**Selecting from chlorine-doped crystals by change in volume per atom**

Which of the 13 chlorine-doped crystals has a change in volume per atom of 2.45 %, within 0.20 %? We calculate the change in volume per atom of one candidate after another with r2SCAN in the unnamed plane-wave code. Each candidate has already had its distance to the site's neighbours calculated, and these earlier results are summarised below.

```json
[
  {"candidate": "MgZn5O6", "crystal structure": "P3m1", "defect": "Cl-doped, cell of 36 atoms", "mean distance to neighbours (Å)": 2.430},
  {"candidate": "ScGa2InSe6", "crystal structure": "P-3m1", "defect": "Cl-doped, cell of 30 atoms", "mean distance to neighbours (Å)": 2.520},
  {"candidate": "KNbO3", "crystal structure": "Amm2", "defect": "Cl-doped, cell of 40 atoms", "mean distance to neighbours (Å)": 2.506},
  {"candidate": "InAs", "crystal structure": "zinc blende", "defect": "Cl-doped, cell of 32 atoms", "mean distance to neighbours (Å)": 2.865},
  {"candidate": "FeSbO4", "crystal structure": "Cmmm", "defect": "Cl-doped, cell of 24 atoms", "mean distance to neighbours (Å)": 2.392},
  {"candidate": "Al2Ga2GeO8", "crystal structure": "C2/m", "defect": "Cl-doped, cell of 26 atoms", "mean distance to neighbours (Å)": 2.501},
  {"candidate": "TiTa3C4", "crystal structure": "Pm-3m", "defect": "Cl-doped, cell of 32 atoms", "mean distance to neighbours (Å)": 2.489},
  {"candidate": "TiO2", "crystal structure": "Pbcn", "defect": "Cl-doped, cell of 24 atoms", "mean distance to neighbours (Å)": 2.363},
  {"candidate": "Ba4Se3S5", "crystal structure": "P1", "defect": "Cl-doped, cell of 36 atoms", "mean distance to neighbours (Å)": 2.879},
  {"candidate": "ScZrAgS4", "crystal structure": "Imma", "defect": "Cl-doped, cell of 28 atoms", "mean distance to neighbours (Å)": 2.761},
  {"candidate": "TiS", "crystal structure": "WC type", "defect": "Cl-doped, cell of 54 atoms", "mean distance to neighbours (Å)": 2.524},
  {"candidate": "Ta2O5", "crystal structure": "Cmmm", "defect": "Cl-doped, cell of 28 atoms", "mean distance to neighbours (Å)": 2.472},
  {"candidate": "Cd3SeS2", "crystal structure": "P3m1", "defect": "Cl-doped, cell of 24 atoms", "mean distance to neighbours (Å)": 2.784}
]
```

To decide which candidate to try, we rely on earlier results for chlorine-doped crystals, in which those with a larger distance to the site's neighbours mostly have a smaller change in volume per atom.

We start with Cl-doped Ta2O5 and obtain a change in volume per atom of 2.88 %. Since the result is above the target, we turn to a crystal with a larger distance to the site's neighbours, namely Cl-doped Al2Ga2GeO8 (2.501 Å). It gives 4.44 %. Contrary to the rule of thumb, Cl-doped Al2Ga2GeO8 takes us further from the target. The distance to the site's neighbours evidently does not decide everything, and we go on from here. Since the result is above the target, we turn to a crystal with a larger distance to the site's neighbours, namely Cl-doped Cd3SeS2 (2.784 Å). It gives 2.45 %. The search is thus finished after three runs, since this crystal is the one we set out to find.